The aim is to find, among 12 films that contain nitrogen, one with a band gap of 1.44 eV (tolerance 0.09 eV). Each candidate is calculated in turn with LDA in GPAW 26.7.0. For reference, here is the mean nearest-neighbour distance of every candidate, taken from earlier calculations:

| candidate | crystal structure | film | mean nearest-neighbour distance (Å) |
|---|---|---|---|
| SrHfN2(11-20) | R-3m | 9.9 Å | 2.184 |
| ZrN(10-10) | NiAs type | 8.2 Å | 2.202 |
| YN(001) | rock salt | 7.2 Å | 2.327 |
| CuPN2(110) | I-42d | 7.7 Å | 1.699 |
| WN(11-20) | WC type | 7.1 Å | 2.101 |
| Al2PN(11-20) | P3m1 | 6.9 Å | 1.952 |
| InAlN2(110) | I-42d | 9.9 Å | 1.906 |
| Y3Sc2N5(001) | – | 12 Å, Sc at the surface | 2.224 |
| TaNbN2(010) | Imm2 | 4.3 Å | 2.051 |
| SiGeN2O(010) | Cc | 8.4 Å | 1.682 |
| NaCNO(11-20) | R3m | 5.2 Å | 1.458 |
| TiN(001) | rock salt | 6.3 Å | 2.029 |

The choice is guided by earlier results for films that contain nitrogen, where a larger mean nearest-neighbour distance mostly came with a smaller band gap. Starting with NaCNO(11-20), the band gap comes out as 4.41 eV. Above target, so the next candidate has a larger mean nearest-neighbour distance: TiN(001) at 2.029 Å. It gives 0.00 eV. Fitting a line through the last two results gives a mean nearest-neighbour distance of roughly 1.843 Å. Of the remaining crystals, InAlN2(110) comes closest with 1.906 Å, and gives 1.09 eV. Below target, so the next candidate has a smaller mean nearest-neighbour distance: CuPN2(110) at 1.699 Å. It gives 1.49 eV. Within tolerance: CuPN2(110) gives 1.49 eV. Total: four runs.